## CoNi6Pt (P4/mmm): adjusting share of Ni replaced by Cu to reach a set lattice parameter a

This search aimed to find the share of Ni replaced by Cu that brings the lattice parameter a of CoNi6Pt (P4/mmm) to 3.62 Å, within 0.01 Å. All runs used PET-OMat-S in UPET. The possible settings were 0, 16.7, 66.7, 91.7 and 100 %, and runs were restricted to these.

The first run, at 100 %, gave 3.69 Å. After the first run at the end of the range gave too high a value, the only settings left were on one side of it. We ran 91.7 % next. The result was 3.67 Å. Following a straight line through the last two points, the target should be reached near 71.0 %. We used 66.7 %, the nearest available setting, and obtained 3.62 Å. That met the target: 66.7 %, with 3.62 Å, after three runs.

Below, the runs described so far are listed in the order they were carried out.

| share replaced (%) | a (Å) |
|---|---|
| 100 | 3.69 |
| 91.7 | 3.67 |
| 66.7 | 3.62 |